## The mean nearest-neighbour distance of CuS (P4_2/mmc) as a function of biaxial strain in the (001) plane

Using PBEsol in VASP 6.6.1, we search for the biaxial strain in the (001) plane that gives CuS (P4_2/mmc) a mean nearest-neighbour distance of 2.268 Å, within a tolerance of 0.001 Å. Calculations can be done at 0, +1, +2 and +3 % and at no other settings.

Our first calculation is at +1 %, and it gives 2.274 Å.

We are too high at the moment. Recall that stretching a crystal usually moves its atoms apart. Following that, we try 0 % next, which gives 2.268 Å. This lands close enough to 2.268 Å, and we stop.